Target band gap within crystals of space group R3

Among 11 crystals of space group R3, one with a band gap of 5.85 eV within 0.10 eV is sought. HSE06 calculations in VASP 6.6.1, one candidate at a time. Crystal structures relaxed with PBE before these calculations.

Candidates and their known mean atomic mass:

```json
[
  {"candidate": "LaSc2AlO6", "mean atomic mass (u)": 35},
  {"candidate": "La3ScO6", "mean atomic mass (u)": 56},
  {"candidate": "Li2NbBiO6", "mean atomic mass (u)": 41},
  {"candidate": "Mg2HfGeO6", "mean atomic mass (u)": 40},
  {"candidate": "LaGaBi2O6", "mean atomic mass (u)": 72},
  {"candidate": "GaIn2BiO6", "mean atomic mass (u)": 60},
  {"candidate": "MgGeSn2O6", "mean atomic mass (u)": 43},
  {"candidate": "Ga6SbAs4P", "mean atomic mass (u)": 73},
  {"candidate": "CaSc2SnO6", "mean atomic mass (u)": 34},
  {"candidate": "Lu4AlGa3O12", "mean atomic mass (u)": 56},
  {"candidate": "Ag6MoSiO8", "mean atomic mass (u)": 56}
]
```

The search is guided by earlier results for crystals of space group R3: where the mean atomic mass is higher, the band gap is mostly smaller.

1. First candidate: Mg2HfGeO6, 5.48 eV.
2. Since the target is undershot, the next candidate is LaSc2AlO6, whose mean atomic mass is lower at 35 u, and it returns 5.84 eV.

Match found after two runs: this crystal meets 5.85 eV within tolerance.